# Finding the share of S replaced by Te that gives InS (single layer) a chosen lattice parameter b

The aim is a lattice parameter b of 11.39 Å for InS (single layer), within 0.02 Å, and the setting to vary is the share of S replaced by Te. Each run is a PBE+D3(BJ) calculation in CP2K 2026.2. My calculations are limited to the following settings: 0, 25, 50, 75 and 100 %.

At 0 % I obtain 11.04 Å. My first run used a setting at one end of the range, and the value came out too low. That leaves settings on one side only, so I try 25 % next, which gives 11.10 Å. The last step went the right way but not far enough, so I go on to 50 %. This gives 11.17 Å. I have not gone far enough yet, although the direction is right. At 100 % I get 11.38 Å. This is close enough to the target of 11.39 Å, and the search ends after four runs.